The question is which pressure brings the band gap of Si2N2O (Cmc2_1) to 5.507 eV, within 0.020 eV. Calculations with AM05 in SIESTA 5.4.2 answer it. Runs are possible only at 0, 1.5, 3 and 6 GPa.

Starting at 0 GPa yields 5.300 eV. The first setting lay at the edge of the range. The resulting value was too low. The search could only continue in one direction. It continued with 1.5 GPa. The value there is 5.422 eV. The linear estimate from the last two runs is about 2.5 GPa. The closest setting on offer is 3 GPa. The result is 5.518 eV. This matches the target within the tolerance. The search ends here.